The 10 sheets that contain zirconium are searched for a work function of 5.5 eV, within 0.1 eV, by calculating one candidate at a time with rev-vdW-DF2 in VASP.

Values of mean nearest-neighbour distance for the candidates, taken from earlier calculations:

| candidate | form | mean nearest-neighbour distance (Å) |
|---|---|---|
| Zr2TiWSe8 | single layer | 2.5924 |
| ZrSiTe | single layer | 2.7826 |
| ZrHfTe2S2 | 2 layers | 2.6546 |
| ZrHfTe2Se2 | 2 layers | 2.7450 |
| Zr2HfTiSe8 | 2 layers | 2.6331 |
| ZrTe5 | single layer | 2.9086 |
| ZrTiTe4 | single layer | 2.8111 |
| ZrSnSe4 | single layer | 2.7092 |
| Zr2TiSe6 | 2 layers | 2.6224 |
| ZrMoTe2Se2 | 2 layers | 2.6683 |

For sheets that contain zirconium, earlier results link a larger mean nearest-neighbour distance mostly to a smaller work function. The search uses this to choose candidates.

The first candidate is ZrSiTe, with a work function of 4.9 eV.

To bring the value up, Zr2HfTiSe8 with a smaller mean nearest-neighbour distance (2.6331 Å) is calculated next: 5.6 eV.

With the result inside the tolerance of the target, this crystal is the one sought. The search took two runs.